Of 12 crystals of space group Fd-3m, one is sought whose band gap is 1.6 eV, within 0.2 eV. Runs use PBEsol in VASP, one candidate after another.

The formation energy of every candidate is already known from earlier calculations. The values are these.

| candidate | formation energy (eV/atom) |
|---|---|
| FeCo | 0.08 |
| La2Hf2O7 | -3.70 |
| Y2Hf2O7 | -3.68 |
| Sc2Hf2O7 | -3.45 |
| La2Si2O7 | -3.02 |
| ScInN2 | -0.94 |
| CrS2 | -0.56 |
| AgNbO3 | -1.72 |
| V3O4 | -2.12 |
| Ru3O4 | -0.46 |
| Lu2Pb2O7 | -2.21 |
| RbW2O6 | -2.21 |

For crystals of space group Fd-3m, earlier results link a higher formation energy with a smaller band gap in most cases. That trend steers the choice of candidate.

La2Si2O7 is calculated first and gives 4.1 eV. Above the target, so the search moves to a higher formation energy. ScInN2, with -0.94 eV/atom, gives 1.6 eV. Having found the crystal that meets the target, the search stops after two runs.